### Finding the strain along [111] under uniaxial stress at which SiGe (zinc blende) reaches a target minimum optical phonon frequency

We sought the strain along [111] under uniaxial stress at which the minimum optical phonon frequency of SiGe (zinc blende) reaches 404 cm⁻¹, within 1 cm⁻¹, using PBEsol calculations in GPAW 26.7.0. Within this study, runs can be made at -2, -1, +1 and +2 % and at no other setting.

At -1 %, the initial calculation yields 411 cm⁻¹. A second run at +1 %, made because the first value was too high and the direction not yet known, yields 404 cm⁻¹. Since this result is within the tolerance, no further runs were needed. In total, the search took two runs.